We look for the strain along [010] under uniaxial stress that brings the volume per atom of Mo4Se5S3 (Cm) to 19.58 Å³ within 0.01 Å³, calculating with rev-vdW-DF2 in VASP. Calculations are available only at the following settings: -1, -0.5, 0, +0.5 and +1 %.

The first run, at 0 %, gives 19.56 Å³. Because stretching a crystal usually gives it more volume, a result that is too low tells us which side to search next. The protocol takes +1 % and obtains 19.66 Å³. Between 0 % and +1 % the value crosses the target. Trying +0.5 %, a setting in that interval, gives 19.61 Å³. No available setting meets the target. The neighbouring settings 0 % and +0.5 % give results on either side of 19.58 Å³, yet both fall outside the tolerance. Of the two, 0 % comes closest at 19.56 Å³, and linear interpolation places the target at about +0.20 %.